Finding a target surface energy among films with (110) faces

The task is to find which of 10 films with (110) faces has a surface energy of 1.654 J/m², within 0.050 J/m². We calculate the surface energy one candidate at a time with PET-MAD-S 1.6 in UPET.

Earlier calculations supply the mean nearest-neighbour distance for every candidate. The table collects these values.

```json
[
  {"candidate": "Al3Ru2(110)", "crystal structure": "I4/mmm", "film": "4.3 Å", "mean nearest-neighbour distance (Å)": 2.54},
  {"candidate": "TiTaC2(110)", "crystal structure": "P4/mmm", "film": "10.9 Å", "mean nearest-neighbour distance (Å)": 2.14},
  {"candidate": "Li2GaAu(110)", "crystal structure": "F-43m", "film": "8.7 Å", "mean nearest-neighbour distance (Å)": 2.59},
  {"candidate": "ZrAg5(110)", "crystal structure": "P4/mmm", "film": "8.3 Å", "mean nearest-neighbour distance (Å)": 2.86},
  {"candidate": "Hf2TaNbC4(110)", "crystal structure": "P4/mmm", "film": "9.1 Å", "mean nearest-neighbour distance (Å)": 2.19},
  {"candidate": "CuSi2N3(110)", "crystal structure": "Cmc2_1", "film": "9.5 Å", "mean nearest-neighbour distance (Å)": 1.73},
  {"candidate": "GaSb(110)", "crystal structure": "zinc blende", "film": "8.8 Å", "mean nearest-neighbour distance (Å)": 2.64},
  {"candidate": "AlGaAu(110)", "crystal structure": "half-Heusler", "film": "6.4 Å", "mean nearest-neighbour distance (Å)": 2.60},
  {"candidate": "Cs2SnCl6(110)", "crystal structure": "Fm-3m", "film": "14.6 Å", "mean nearest-neighbour distance (Å)": 2.71},
  {"candidate": "Li2GaPd(110)", "crystal structure": "F-43m", "film": "12.8 Å", "mean nearest-neighbour distance (Å)": 2.55}
]
```

For films with (110) faces, earlier results link a larger mean nearest-neighbour distance to a lower surface energy in most cases, and the search follows this trend.

The search begins with AlGaAu(110). Its surface energy comes out at 1.085 J/m².

Below target. Next comes Hf2TaNbC4(110), with a smaller mean nearest-neighbour distance (2.19 Å), and the result is 1.625 J/m².

This crystal meets the target of 1.654 J/m², so the search ends after two runs.